### Finding the pressure that gives TaNbAsP (Imm2) a chosen change in volume per atom

At what pressure does the change in volume per atom of TaNbAsP (Imm2) come to -1.1 %, within 0.2 %? I answered this with MACE-MPA-0 calculations in MACE 0.3.16. For this part of the report, the only settings that could be modelled were 2.5, 5, 7.5 and 10 GPa.

The first run, at 10 GPa, gives -4.2 %. The first run used the setting at one end of the available range, and the value it gave was too low. This meant that only the settings on one side of it were left to try, so the next run used 7.5 GPa, which gave -3.3 %. A linear estimate based on the last two runs gives about 1.4 GPa. The nearest available setting is 2.5 GPa, and there the result is -1.2 %. As this falls within the tolerance, no further runs were needed.